**The lattice parameter a of KSnI2Br (Amm2) as a function of pressure**

For KSnI2Br (Amm2), we need the pressure at which its lattice parameter a comes to 5.722 Å within 0.020 Å. We find it with PBEsol runs in VASP 6.6.1. Any run has to use one of 0, 1.5, 3 and 6 GPa.

We start at 0 GPa and obtain 5.930 Å.

The value so far is too high. Since pressure usually shortens the lattice parameters, the next run uses 3 GPa, which gives 5.671 Å.

The target lies between the results at 0 GPa and 3 GPa, so the next run is at 1.5 GPa. It gives 5.790 Å.

Closest to 5.722 Å is 3 GPa, with 5.671 Å, but it still lies outside the tolerance, as does its neighbour in the pair 1.5 GPa and 3 GPa. The target lies between their results. Drawing a straight line between them, it would be met at about 2.4 GPa.